Finding the biaxial strain in the (001) plane that gives NiSi3P4 (I-42m) a chosen mean nearest-neighbour distance

For NiSi3P4 (I-42m), which biaxial strain in the (001) plane gives a mean nearest-neighbour distance of 2.171 Å, within 0.001 Å? We answer this with calculations in VASP, using PBEsol. A run may be requested at -4.5, -3, -1.5 and 0 %, but not at any other setting.

The search starts at 0 %. The result there is 2.191 Å. So far the result is too high. Given that stretching a crystal usually moves its atoms apart, the setting on the side indicated is -1.5 %, and it yields 2.180 Å.

From the last two runs, a linear estimate places the target near -2.7 %. The run at -3 %, the nearest available, yields 2.171 Å. The value lies inside the tolerance, so the search finishes with three runs.

For reference, the runs are gathered below in the sequence in which they were performed.

```
strain (%)  mean nearest-neighbour distance (Å)
0                                         2.191
-1.5                                      2.180
-3                                        2.171
```